Which strain along [0001] under uniaxial stress gives AlBN2 (P3m1) the right maximum zone-centre phonon frequency without LO shift

Here we're looking for the strain along [0001] under uniaxial stress that gives AlBN2 (P3m1) a maximum zone-centre phonon frequency without LO shift of 934.2 cm⁻¹, within 3.0 cm⁻¹. The calculations are done with CHGNet 0.3.0 in the chgnet package. The runs are limited to -1.2, 0, +1.2 and +2.4 %, with nothing in between.

At 0 %, the result is 964.0 cm⁻¹. That's too high, and from one run we can't tell which way to go, so we try +1.2 %. It gives 935.3 cm⁻¹. This is close enough to 934.2 cm⁻¹, within the tolerance, so the search is done after two runs.